Searching among crystals of three elements for a chosen minimum direct gap

The task is to pick out, from 10 crystals of three elements, one that has a minimum direct gap of 2.7 eV within 0.2 eV. We calculate the minimum direct gap for a single candidate at a time with optB86b-vdW, run in VASP. The structures used here were not relaxed with the same method but had been relaxed beforehand with PBEsol. We already know the mean atomic mass for all candidates, and it is listed below.

| candidate | structure | mean atomic mass (u) |
|---|---|---|
| LiAuS2 | Pnnm | 67.0 |
| Li9P2N | R-3m | 11.5 |
| Pb2TeSe | R-3m | 155.2 |
| Ge2SnO6 | C222 | 40.0 |
| K3LiGe4 | Pnma | 51.8 |
| KHBr2 | I4/mcm | 50.0 |
| Mg2TiO4 | P-3m1 | 22.9 |
| ZnGeO2 | P3m1 | 42.5 |
| Ba3In2O6 | I4/mmm | 67.1 |
| Zr3HfSe8 | I-42m | 90.3 |

Earlier results for crystals of three elements show that those with a higher mean atomic mass mostly have a smaller minimum direct gap, and we can use this to guide our choice.

Our first choice is Pb2TeSe. Its minimum direct gap turns out to be 0.5 eV.

To bring the value up toward the target, we pick a crystal with a lower mean atomic mass, namely Ba3In2O6 with 67.1 u. It yields 1.5 eV.

Since the result is too low, the next candidate should have a lower mean atomic mass. Ge2SnO6, at 40.0 u, gives 2.6 eV.

So this is the crystal we were looking for, with a result close enough to 2.7 eV. The search took three runs.